**Screening crystals that contain cobalt for a chosen formation energy**

Among 10 crystals that contain cobalt, find one with a formation energy of -2.321 eV/atom (tolerance 0.100 eV/atom). Calculations: PBEsol in Quantum ESPRESSO 7.5, one candidate per run.

Candidates and their known mean atomic mass:

```json
[
  {"candidate": "Zn4CoO5", "structure": "P3m1", "mean atomic mass (u)": 40.0},
  {"candidate": "CaCoSi2O6", "structure": "C2/c", "mean atomic mass (u)": 25.1},
  {"candidate": "MnCoNi2B2", "structure": "Fmm2", "mean atomic mass (u)": 42.1},
  {"candidate": "CoCu5", "structure": "R-3m", "mean atomic mass (u)": 62.8},
  {"candidate": "Al2CoNi", "structure": "R3m", "mean atomic mass (u)": 42.9},
  {"candidate": "TiZn2Co", "structure": "P4/mmm", "mean atomic mass (u)": 59.4},
  {"candidate": "CaZrCo2O6", "structure": "P4/mmm", "mean atomic mass (u)": 34.5},
  {"candidate": "Co3Pd3Si2", "structure": "Pmmm", "mean atomic mass (u)": 69.0},
  {"candidate": "Co2RhIr", "structure": "R-3m", "mean atomic mass (u)": 103.2},
  {"candidate": "Al2Co2Cu3", "structure": "R3m", "mean atomic mass (u)": 51.8}
]
```

For crystals that contain cobalt, previous calculations show mean atomic mass and formation energy mostly rising together: a higher mean atomic mass, a higher formation energy. The choice follows from that.

TiZn2Co goes first and gives a formation energy of -0.087 eV/atom. Too high. A lower mean atomic mass should help, so CaCoSi2O6 (25.1 u) comes next and yields -2.525 eV/atom. Linear estimate: the target sits at a mean atomic mass near 28.0 u. Of the remaining candidates, CaZrCo2O6 (34.5 u) is closest, giving -1.940 eV/atom. Result: nothing found. To reach -2.321 eV/atom, the crystal would need a mean atomic mass in the range 25.1 u to 34.5 u, judging by the runs so far and the search rule. None of the candidates not yet tried lies there. The closest was CaCoSi2O6, with -2.525 eV/atom.